This entry tracks a search for the share of Ag replaced by Pt that brings the volume per atom of Al2AgAu (P-1) to 16.87 Å³, within 0.03 Å³, using HSE06 calculations in the unnamed plane-wave code. Calculations are available only at the following settings: 0, 25, 50, 75 and 100 %.

At 0 %, the starting point, the result is 17.01 Å³.

The first run sat at one end of the available settings and its value came out too high. That leaves only the settings on one side, so the next run uses 25 %, which gives 16.89 Å³. That meets the target within the tolerance, which ends the search after two runs.